Matching a target shear modulus within a set of crystals that contain indium

This search examines 10 crystals that contain indium for a shear modulus of 15.62 GPa, with a tolerance of 2.00 GPa. Each candidate is calculated individually with SevenNet-0+D3(BJ), using SevenNet 0.13.0. The formation energy of each candidate is known from earlier calculations and is listed below.

| candidate | structure | formation energy (eV/atom) |
|---|---|---|
| AlIn4P5 | R3m | −0.2362 |
| Ga5InTe6 | Cm | −0.2979 |
| ScAl2InO6 | R3 | −2.8540 |
| In2BiSbTe6 | R3m | −0.2549 |
| ScInO3 | C2/m | −2.6011 |
| Ga3InSe4 | Cm | −0.5492 |
| In2TeSe | P3m1 | −0.3687 |
| In2BiSb | P-4m2 | 0.0369 |
| AlInSi2O7 | C2/m | −2.6452 |
| GaIn3Se3S | P3m1 | −0.5290 |

In earlier results for crystals that contain indium, the crystals with a higher formation energy mostly have a lower shear modulus. The search makes use of this. For ScInO3, the first candidate, the shear modulus comes out as 35.17 GPa. This is too high, so a crystal with a higher formation energy is taken next. The choice is Ga3InSe4, with a formation energy of −0.5492 eV/atom, and it gives 14.64 GPa. It is thus the crystal that was sought, and the search ends here.